This section follows a search for the biaxial strain in the (0001) plane at which the minimum direct gap of Sc2GaN3 (P-3m1) equals 2.978 eV within 0.008 eV, using G0W0@PBE in VASP 6.6.1. These calculations start from structures relaxed with PBEsol, not with the method used for the properties themselves. It is worth keeping in mind that the runs are limited to a fixed set of settings, namely -1, -0.5, 0 and +1 %.

The first run, at 0 %, gives 3.024 eV. We are above the target, and with only one run the way forward is not clear. At +1 % the value is 3.064 eV.

The linear estimate from the last two runs is about −1.15 %. The nearest available setting is −1 %, and there the value is 2.897 eV. The target is now enclosed by the runs at −1 % and 0 %. A run at −0.5 %, in between, gives 2.976 eV. Since this lies within the tolerance, no further runs are needed. In total the search took four runs.